### The mean nearest-neighbour distance of crystals that contain zirconium and the search for a target value

This section identifies which of 11 crystals that contain zirconium has a mean nearest-neighbour distance of 1.97 Å, within 0.02 Å. We calculated candidates one by one with PBEsol in Quantum ESPRESSO. The mean atomic mass of each candidate is known and given in the table.

| candidate | mean atomic mass (u) |
|---|---|
| BaZrO3 (cubic perovskite) | 55.31 |
| Zr2SeC (R-3m) | 68.36 |
| Zr2HfTiO8 (I-4) | 44.73 |
| BaSrZrVO6 (F-43m) | 46.31 |
| ZrTi2NbGe4 (Pmmm) | 71.30 |
| ZrTiW3C5 (R3m) | 75.07 |
| ZrNbRu2Si2 (Pm) | 73.74 |
| BaSrZrTiO6 (F-43m) | 46.00 |
| ZrIr2MoSi2 (Pmn2_1) | 104.63 |
| ZrNiCu (P-62m) | 71.15 |
| ZrMoN2 (P3m1) | 53.80 |

Among crystals that contain zirconium, a higher mean atomic mass mostly goes with a larger mean nearest-neighbour distance, according to earlier results. This trend guided the search.

For ZrNbRu2Si2, the first candidate, the mean nearest-neighbour distance is 2.53 Å. The value is too high. The next candidate, Zr2HfTiO8, has a lower mean atomic mass of 44.73 u and gives 1.98 Å. Its value matches 1.97 Å within the tolerance, so this crystal is the one we looked for.